The aim is to find, among 9 crystals that contain tellurium, one with a band gap of 1.427 eV, within 0.060 eV. Candidates are calculated one after the other with HSEsol in VASP 6.6.1. All calculations start from structures relaxed earlier with HSE06. For each candidate, the mean atomic mass is known in advance. The table lists it.

```
candidate    structure  mean atomic mass (u)
AlAgTe2          I-42d                 97.51
AlCuTe2          I-42d                 86.43
Sr5TeSe4          I4/m                 88.16
Al2CuAgTe4       I-42m                 91.97
CdCuAgSiTe4        I-4                102.79
ZnTe          wurtzite                 96.49
GeSn4Te5            I4                118.55
Pb3TeSe2          P2/m                151.19
AlGaCu2Te4         I-4                 91.77
```

Earlier results for crystals that contain tellurium show that those with a higher mean atomic mass mostly have a smaller band gap. This guides the choice of candidates.

For Sr5TeSe4, the first candidate, the band gap is 2.818 eV. Above target, so the next candidate is GeSn4Te5, with a higher mean atomic mass of 118.55 u. It gives 0.685 eV. A straight line through the last two results puts the target at a mean atomic mass of about 107.98 u. Of the remaining candidates, CdCuAgSiTe4 comes nearest (102.79 u) and gives 1.067 eV. Since the value is below the target, the search moves to a lower mean atomic mass. Al2CuAgTe4, at 91.97 u, yields 1.399 eV. This matches 1.427 eV within the tolerance. The search ends here.